**Searching crystals of three elements for a target transverse speed of sound**

We have 9 crystals of three elements and want one whose transverse speed of sound is 5.1 km/s, give or take 0.1 km/s. The transverse speed of sound is calculated with PET-OMat-S in UPET, one candidate at a time. Earlier calculations already give the volume per atom of each candidate, listed below.

```
candidate  structure  volume per atom (Å³)
In2NiPd         C2/m                 19.34
IrMoO5          Amm2                 13.38
Al3Rh2Ru      P4/mmm                 13.50
Si5GeSn2        Cmm2                 24.24
YScN2         P4/mmm                 13.23
MgNi2Sn      Heusler                 14.65
SiGe3Pb2        P3m1                 29.39
Ga2InSb3       I-4m2                 32.14
NiPdGe2       P2_1/m                 15.18
```

Previous calculations on crystals of three elements show a pattern: where the volume per atom is larger, the transverse speed of sound is mostly lower. This steers our choice.

The search opens with In2NiPd. Its transverse speed of sound is 2.2 km/s.

Too low. Going to a smaller volume per atom, we tried YScN2 (13.23 Å³) and got 5.1 km/s.

This is the one we were looking for, found after two runs.